For TiSi2O6 (C222), the lattice parameter b should reach 9.3364 Å, give or take 0.0100 Å. The setting varied is the pressure, and each run uses rigid-ion Morse in LAMMPS 22 Jul 2025. Runs are available only at the following settings: 0, 2, 4 and 6 GPa.

The search starts at 0 GPa, which gives 9.3749 Å. At this point the value is too high. We know that pressure usually shortens the lattice parameters. Following that, the next choice is 2 GPa, and the result is 9.3112 Å. Here the search runs out of settings. The result for 0 GPa and the result for 2 GPa sit on either side of 9.3364 Å, but neither is within the tolerance. Of the two, 2 GPa comes closest with 9.3112 Å. Joining the two results with a straight line reaches 9.3364 Å near 1.2 GPa.